For CuPt (R-3m), the volume per atom is to reach 13.557 Å³, within 0.020 Å³. The strain along [0001] under uniaxial stress needed for this is found with PBEsol calculations in Quantum ESPRESSO. Runs are available only at 0, +1.5, +3 and +4.5 %.

The first run, at 0 %, gives 13.356 Å³.

The next run uses +3 % and gives 13.546 Å³. This choice follows from the last result, which was too low, and from the fact that stretching a crystal usually gives it more volume.

With this, the target is reached. Two runs were needed in total.